Calculations with optB88-vdW in SIESTA 5.4.2 were run one candidate at a time to find which of 11 crystals of space group R32 gives a lattice parameter a of 5.2734 Å within 0.0100 Å. The mean atomic mass was known for each candidate in advance:

| candidate | mean atomic mass (u) |
|---|---|
| BaSc2B2O7 | 30.07 |
| BaAl2B2O7 | 27.08 |
| YAlO3 | 32.78 |
| ScAlO3 | 23.99 |
| LuAlO3 | 49.99 |
| SrAl2SnO6 | 35.63 |
| SrHfAl2O6 | 41.61 |
| AlInO3 | 37.96 |
| LaAl2BiO6 | 49.78 |
| SrZrAl2O6 | 32.88 |
| LaScAl2O6 | 33.38 |

Previous results for crystals of space group R32 had shown that a higher mean atomic mass was mostly accompanied by a larger lattice parameter a, and the next pick was based on this.

The first candidate was ScAlO3, with a lattice parameter a of 5.1165 Å. The value was below the target. SrAl2SnO6 followed, with a higher mean atomic mass of 35.63 u, and yielded 5.3302 Å. A linear estimate from the last two results placed the target near a mean atomic mass of 32.54 u. The closest remaining candidate, YAlO3 at 32.78 u, returned 5.4008 Å. The rule of thumb failed for YAlO3, whose result moved further from the target. The mean atomic mass was clearly not the only influence, and the search proceeded. With the result too high, the search moved to a lower mean atomic mass: BaAl2B2O7 (27.08 u), which gave 5.0424 Å. A straight line through the last two results put the target at a mean atomic mass of about 30.75 u. Of the remaining candidates, BaSc2B2O7 came nearest (30.07 u) and gave 5.2790 Å. The result met the target of 5.2734 Å within the tolerance, so this was the crystal being sought.